## Screening of selenium-doped crystals that contain iodine for a target change in volume per atom

This record covers a search among 11 selenium-doped crystals that contain iodine for a change in volume per atom of -1.001 % within 0.090 %. The change in volume per atom of each candidate was calculated individually, using PBEsol in GPAW.

The distance to the site's neighbours of each candidate was already known from earlier calculations and is listed below.

| candidate | crystal structure | defect | mean distance to neighbours (Å) |
|---|---|---|---|
| LiCu3I4 | P-43m | Se-doped, cell of 32 atoms | 2.3438 |
| Rb2ICl | P4/mmm | Se-doped, cell of 32 atoms | 3.5500 |
| LiI | wurtzite | Se-doped, cell of 36 atoms | 2.5982 |
| BaI2 | P-62m | Se-doped, cell of 27 atoms | 3.2296 |
| Rb2IBr | P4/mmm | Se-doped, cell of 32 atoms | 3.4596 |
| CsI | rock salt | Se-doped, cell of 32 atoms | 3.7280 |
| Cs2IBr | I4/mmm | Se-doped, −0.8% biaxial strain in the (001) plane, cell of 32 atoms | 3.8033 |
| KIF4 | I4/mcm | Se-doped, cell of 24 atoms | 1.9182 |
| KI | Immm | Se-doped, −2.25% biaxial strain in the (110) plane, cell of 32 atoms | 3.3986 |
| CsICl2 | R-3m | Se-doped, cell of 32 atoms | 2.4023 |
| NaI | rock salt | Se-doped, cell of 32 atoms | 3.0585 |

The choice was guided by earlier results for selenium-doped crystals that contain iodine, among which a larger distance to the site's neighbours mostly went with a larger change in volume per atom.

1. Se-doped NaI was calculated first. Its change in volume per atom came out at -1.307 %.
2. Too low. The next candidate, Se-doped KI, had a larger distance to the site's neighbours (3.3986 Å) and gave -0.092 %.
3. A straight line through the last two results put the target at a distance to the site's neighbours of about 3.1442 Å. Of the remaining candidates, Se-doped BaI2 came nearest (3.2296 Å) and gave -1.000 %.

This crystal fulfilled the target, -1.001 %, and the search ended after three runs.